Among 12 crystals of three elements, the one sought has a shear modulus of 67.4 GPa, allowing 5.0 GPa. Its shear modulus is obtained candidate by candidate with PET-OMat-S in UPET. Known values of the mean nearest-neighbour distance from earlier calculations are collected for all candidates here.

| candidate | mean nearest-neighbour distance (Å) |
|---|---|
| CoIrSi2 (Pmc2_1) | 2.3226 |
| MnRuP2 (P2_1/m) | 2.2951 |
| Al5AsP4 (R3m) | 2.3916 |
| WTeO2 (P4/mmm) | 2.1515 |
| Ta2CrC2 (R-3m) | 2.1329 |
| ZrV2C3 (I4/mmm) | 2.0601 |
| Fe2PdPt (Pmm2) | 2.6643 |
| Nb3V2N5 (C2/m) | 2.1172 |
| Ca4GeBr4 (P-43m) | 2.9501 |
| Y4GaN5 (R3m) | 2.1863 |
| Si4SnC5 (Cm) | 1.9144 |
| Sc3AlN4 (Cmmm) | 2.1870 |

Within crystals of three elements, earlier results link a larger mean nearest-neighbour distance to a lower shear modulus in most cases, which guides the choice of candidates. A first calculation, for Ca4GeBr4, yields 3.1 GPa. Since the result falls short of the target, Fe2PdPt follows, its mean nearest-neighbour distance being smaller at 2.6643 Å. The result is 67.8 GPa. Here the crystal that was looked for is found, and no further candidates are needed.